We want the strain along [1-100] under uniaxial stress at which GaIn3Se4 (P3m1) has a volume per atom of 27.872 Å³, to within 0.010 Å³. The runs below use PBE+D3(BJ) in GPAW. For this question, the choice is limited to -1.5, -1, -0.5 and 0 %, since those are the only settings at which runs are possible.

Starting at 0 %, we obtain 28.018 Å³.

At this point the result is too high. It is known that stretching a crystal usually gives it more volume. Following that, the next run uses -0.5 %, and the value there is 27.948 Å³.

The last two runs suggest, by a straight line, a setting of about -1.04 %. At -1 %, the closest available, the result is 27.878 Å³.

This falls inside the tolerance, so no further runs are needed. In total the search took three runs.

The runs described above are listed here in the order in which they were carried out.

\begin{tabular}{lr}
\hline
strain (\%) & volume per atom (Å³) \\
\hline
0 & 28.018 \\
-0.5 & 27.948 \\
-1 & 27.878 \\
\hline
\end{tabular}